The search described here concerns the biaxial strain in the (0001) plane at which the volume per atom of Mg3CdTeS3 (P3m1) attains 25.769 Å³, allowing a deviation of 0.040 Å³. It relies on calculations with PBEsol, run in VASP 6.6.1. The set of permitted settings comprises -1, 0, +1 and +2 % and nothing beyond these.

The starting point is 0 %, which gives 25.489 Å³. It is known that stretching a crystal usually gives it more volume. As the value at this stage is too low, the search proceeds to +1 %, which gives 25.746 Å³. This agrees with the target within the tolerance, so no further calculation is required.